GeBiSbTe4 (single layer): strain along a shortest lattice vector under uniaxial stress for a specified minimum direct gap

The strain along a shortest lattice vector under uniaxial stress that brings the minimum direct gap of GeBiSbTe4 (single layer) to 0.853 eV ± 0.007 eV is sought, using PBE in PySCF. Permitted settings for the runs are 0, +0.75, +1.5 and +3 %. Intermediate values are not available.

Run 1 is at 0 %: 0.992 eV. The first run already used a setting at the end of the range, and its value came out too high. That leaves only the settings on one side of it, so the next run uses +1.5 %. It gives 0.933 eV.

A linear estimate from the last two runs puts the target at about +3.53 %. The run at +3 %, the closest setting, gives 0.850 eV. The result lies within the tolerance, and no further runs are needed.